Target mean nearest-neighbour distance among crystals that contain platinum

Task: find which of 14 crystals that contain platinum has a mean nearest-neighbour distance of 2.738 Å, within 0.010 Å. The mean nearest-neighbour distance is calculated for one candidate at a time with PBEsol in the unnamed plane-wave code.

Known mean atomic mass for all candidates:

```
candidate             mean atomic mass (u)
PdPtGe (Pm)                         124.71
Ni3PtW (Cm)                         111.00
Fe3Co10Pt (P3m1)                     68.00
CuPtMo2 (P4mm)                      112.63
MnFe3Pd2Pt2 (Pmmm)                  103.18
Pt2SnBi (P-6m2)                     179.46
PtRu5 (P-6m2)                       116.74
PtRu2 (P-62m)                       132.41
YPtSb (half-Heusler)                135.25
PtWGe2 (Heusler)                    131.05
LiTiPt2 (Heusler)                   111.24
LaPd2Pt3 (Cmmm)                     156.16
PtO2 (rutile)                        75.69
PtSnTe4 (Imma)                      137.36
```

For crystals that contain platinum, the mean nearest-neighbour distance is mostly larger where the mean atomic mass is higher, according to earlier results. The next candidate is chosen on this basis. Starting with PtSnTe4, the result is 2.725 Å. The result lies below the target, so the search moves to a higher mean atomic mass. LaPd2Pt3, at 156.16 u, gives 2.742 Å. The search stops here, since this crystal matches 2.738 Å.